For ZrHfNi6 (P-6m2), the biaxial strain in the (10-10) plane giving a volume per atom of 12.28 Å³ (within 0.01 Å³) is determined by PBEsol calculations in VASP. Results can be obtained for -1.5, -1, -0.5 and 0 %, but not for intermediate or other settings.

A first run at 0 % gives 12.50 Å³. As the value is too high and stretching a crystal usually gives it more volume, the next run uses -0.5 %. The result is 12.42 Å³. Fitting a straight line to the last two runs puts the target near -1.38 %. At -1.5 %, the nearest available setting, the result is 12.28 Å³. This is within tolerance of the target, 12.28 Å³, and the search ends after three runs.